The question considered here is which of 12 crystals of space group Cm reaches a band gap of 0.321 eV to within 0.070 eV. Calculations in CP2K 2026.2 with PBE+D3 address it, candidate by candidate. The calculations were performed on crystal structures that had first been relaxed with PBE.

For all candidates, the mean atomic mass is known in advance and is given below.

```
candidate,mean atomic mass (u)
Cd3HgSe2S2,95.0
AlGa3Bi2As2,100.5
AlGaIn2Se6,80.0
GaAlP2,39.7
AlGa4Sb3P2,73.3
Rb6AlGaO6,50.4
GaIn3Sb4,112.7
AlGaIn2S6,51.9
GaInS3,56.1
GaInO3,46.5
AlGaIn2O6,42.2
Al2GaP3,36.1
```

Among crystals of space group Cm, a higher mean atomic mass has generally been found to accompany a smaller band gap in earlier results. The selection of candidates is guided accordingly.

The search begins with AlGa3Bi2As2, for which the calculation gives 0.000 eV. Since the result falls short of the target, the next candidate is chosen with a lower mean atomic mass. This is Cd3HgSe2S2, with a mean atomic mass of 95.0 u, and its calculation yields 0.302 eV. The deviation from the target lies within the tolerance. This crystal is accordingly the one sought, found after two runs.